Which of 9 crystals that contain nitrogen has a shear modulus of 41.3 GPa, to within 4.0 GPa? The shear modulus is calculated for one candidate at a time, with PBEsol in VASP.

The following table gives the volume per atom for each candidate, as found in earlier calculations.

\begin{tabular}{lrr}
\hline
candidate & structure & volume per atom (Å³) \\
\hline
TiCrN & P3m1 & 10.60 \\
Sc2Al3InN6 & P31m & 12.49 \\
CuSeCN & P6\_3mc & 19.22 \\
MoN & wurtzite & 11.56 \\
Y3Al2InN6 & P31m & 14.79 \\
Sc3Ga5N8 & I-4m2 & 12.45 \\
Sc3Al2N5 & C2/m & 10.11 \\
LaScInN3 & I4mm & 14.18 \\
ScGaN2 & P4/mmm & 10.47 \\
\hline
\end{tabular}

To guide the choice, we rely on earlier results for crystals that contain nitrogen: where the volume per atom is larger, the shear modulus is mostly lower.

The search begins with MoN, for which the result is 58.4 GPa. The result is above the target, so we move to a crystal with a larger volume per atom. We choose Sc3Ga5N8 (12.45 Å³), which gives 61.0 GPa. This result for Sc3Ga5N8 goes against the rule of thumb, moving away from the target. The volume per atom is evidently not the only factor, so the search goes on. Since the value is too high, we try LaScInN3, whose volume per atom is larger at 14.18 Å³. The result is 66.2 GPa. The rule of thumb fails here: LaScInN3 lies further from the target than before. The volume per atom is not all that counts, and the search continues. Since the value is too high, we try Y3Al2InN6, whose volume per atom is larger at 14.79 Å³. The result is 43.9 GPa. That matches the target of 41.3 GPa within the tolerance, and the search is complete after four runs.